A crystal with a wanted Fermi velocity among crystals of two elements

The task is to find, among 13 crystals of two elements, a crystal whose Fermi velocity is 5.7 ×10⁵ m/s within 0.2 ×10⁵ m/s. Each candidate is computed in turn with LDA in Quantum ESPRESSO. The crystal structures used here had previously been relaxed with r2SCAN.

The table gives the known mean atomic mass of the candidates.

\begin{tabular}{lr}
\hline
candidate & mean atomic mass (u) \\
\hline
IrAs (NiAs type) & 133.6 \\
FeTe (NiAs type) & 91.7 \\
PdTe (NiAs type) & 117.0 \\
TiSi (Cmmm) & 38.0 \\
FeCo3 (Cu3Au type) & 58.2 \\
PtO2 (fluorite) & 75.7 \\
SnC (WC type) & 65.4 \\
PtIr (Cmmm) & 193.7 \\
ZrSi (Cmmm) & 59.7 \\
HfSi (Cmmm) & 103.3 \\
Ru2P (antifluorite) & 77.7 \\
Au3Pd (Pmm2) & 174.3 \\
Si3C (P3m1) & 24.1 \\
\hline
\end{tabular}

To guide the choice, we use a trend from earlier results for crystals of two elements: those with a higher mean atomic mass mostly have a higher Fermi velocity.

To start, we take Si3C, which gives 5.0 ×10⁵ m/s. Too low, then. Next is TiSi, whose mean atomic mass of 38.0 u is higher, and it yields 4.3 ×10⁵ m/s. The value for TiSi went the wrong way, which shows that mean atomic mass alone does not decide the outcome. We go on. To bring the value up, the next candidate has a higher mean atomic mass: Ru2P (77.7 u). It returns 4.9 ×10⁵ m/s. Drawing a straight line through the last two points suggests a mean atomic mass of roughly 130.6 u. We take IrAs, with 133.6 u, and obtain 6.8 ×10⁵ m/s. The last two results, joined by a straight line, point to a mean atomic mass of about 101.2 u. Nearest among those left is HfSi (103.3 u), which yields 4.9 ×10⁵ m/s. A straight line through the last two results puts the target at a mean atomic mass of about 116.1 u. Of the remaining candidates, PdTe (117.0 u) comes nearest and gives 5.7 ×10⁵ m/s. Here we have found the crystal in question, and no further run is needed.